Screening crystals that contain oxygen for a target band gap

Task: among 10 crystals that contain oxygen, find one with a band gap of 4.96 eV ± 0.10 eV. Each candidate is calculated separately with PBEsol+D3(BJ) in SIESTA. Geometries come from an earlier relaxation with HSE06.

The table gives the known mean atomic mass of every candidate.

| candidate | structure | mean atomic mass (u) |
|---|---|---|
| ZnSnO3 | R3c | 46 |
| LaAlO3 | R-3c | 43 |
| KTlO | C2/m | 86 |
| SnSiO4 | F-43m | 35 |
| Ba4BiPO | I4mm | 115 |
| LaAlO3 | cubic perovskite | 43 |
| MgSiO3 | Cmcm | 20 |
| LaLuAl2O6 | P4/mmm | 46 |
| SnSiO4 | Pmma | 35 |
| SnSiO4 | P4_122 | 35 |

Among crystals that contain oxygen, a higher mean atomic mass has mostly gone with a smaller band gap in earlier results, and the search uses this.

We start with LaAlO3 (cubic perovskite) and obtain 3.42 eV. Too low, so next comes a crystal with a lower mean atomic mass: SnSiO4 (F-43m), at 35 u. It gives 2.95 eV. SnSiO4 (F-43m) gives a result further from the target than its mean atomic mass would suggest. The mean atomic mass is not all that counts, and the search goes on. Since that is too low, MgSiO3, with a lower mean atomic mass of 20 u, is next. Result: 5.00 eV. The crystal fits the target 4.96 eV. The search is finished.